Which of 8 crystals that contain indium had an effective hole mass of 0.684 mₑ, within 0.050 mₑ? To find out, we calculated the effective hole mass of one candidate at a time, using PBEsol in the unnamed code. Before starting, we collected the minimum direct gap of every candidate from earlier calculations, as shown in the following table.

```
candidate,minimum direct gap (eV)
InAlN2 (P-6m2),1.309
Al2In3P5 (I-4m2),1.208
Al2In4AsP5 (Pmm2),1.056
AlGa2InAs4 (P-4m2),0.379
AlInO3 (P6_3/mmc),2.612
MgAlInO4 (R3m),2.792
Ga2In3P5 (Imm2),0.853
Sc4InN5 (C2/m),1.312
```

Our choice was guided by earlier results for crystals that contain indium. In those, a larger minimum direct gap had mostly come with a larger effective hole mass.

The search started with Al2In4AsP5. The calculation gave 0.183 mₑ. This was too low, so next we chose a crystal with a larger minimum direct gap: Sc4InN5, whose minimum direct gap is 1.312 eV. It gave 0.520 mₑ. The result was below the target. We therefore picked AlInO3, with a larger minimum direct gap of 2.612 eV, and got 1.447 mₑ. The results and the rule behind the search told us that the wanted crystal should have a minimum direct gap between 1.312 eV and 2.612 eV. Since no candidate we had not yet tried lay in that range, we stopped there. Of the crystals we computed, Sc4InN5 came closest, with a value of 0.520 mₑ.